The target is a density of 5.51 g/cm³ for La2Zr2O7 (Fd-3m), with a tolerance of 0.03 g/cm³. The setting varied is share of La replaced by Y, and each point is calculated with SevenNet-0+D3(BJ) in SevenNet. Only 0, 25, 50, 75 and 100 % can be used as settings for the runs.

The search begins at 100 %, with a result of 5.35 g/cm³. Since the first run, at the extreme setting, came out too low, the search can only move in one direction. 50 % comes next and gives 5.68 g/cm³. A straight line through the two latest results crosses the target at roughly 76 %. With 75 % as the nearest available setting, the run gives 5.52 g/cm³. The tolerance is met, and the search concludes.